Value of biaxial strain in the (111) plane giving a required in-plane stress for C (diamond)

The in-plane stress of C (diamond) is to reach 13.305 GPa, within 3.000 GPa, by choice of the biaxial strain in the (111) plane. Runs use AM05 in SIESTA 5.4.2. The settings open to calculation are -2.4, -1.2, +1.2 and +2.4 %, and no others.

The search starts at -1.2 %, with a result of -15.851 GPa.

The current value is too low. It is known that more stretching needs more tensile stress. The next setting is therefore +1.2 %, giving 14.239 GPa.

This is within the tolerance. The search is complete after two runs.